## Determination of the biaxial strain in the (001) plane at which HfNi2Si2 (I4/mmm) attains a target volume per atom

The biaxial strain in the (001) plane at which the volume per atom of HfNi2Si2 (I4/mmm) reaches 13.352 Å³, within 0.020 Å³, was sought by calculations at the PBEsol level with the unnamed plane-wave code. For this search, computations are limited to the settings -1, 0, +1 and +2 %.

The first run, at 0 %, gave 13.237 Å³.

So far the result is too low. It is known that stretching a crystal usually gives it more volume. Accordingly, +1 % is chosen as the next setting, and 13.359 Å³ is obtained.

The target of 13.352 Å³ is thus met within the tolerance, and the search is ended after two runs.

The setting at which exactly 13.352 Å³ would be obtained is estimated by interpolation at about +0.94 %.